**Search over biaxial strain in the (0001) plane for a target minimum direct gap of TiSiC2 (P3m1)**

Task: find the biaxial strain in the (0001) plane at which TiSiC2 (P3m1) has a minimum direct gap of 1.948 eV ± 0.010 eV, using HSE06+D3(BJ) in the unnamed plane-wave code. All crystal structures had been relaxed with LDA before these calculations. You can run the calculation at -1, 0, +1 and +2 %, but at no other setting.

The run at 0 % comes first and returns 1.970 eV.

Too high. With a single point the direction is unknown, so we try +1 %, which gives 2.038 eV.

That moved away from the target. We switch to the other side, -1 %, and get 1.909 eV.

Between the neighbouring settings -1 % and 0 % the result passes 1.948 eV, yet both miss the tolerance. The nearer is 0 % at 1.970 eV, and interpolating between them gives roughly -0.4 %.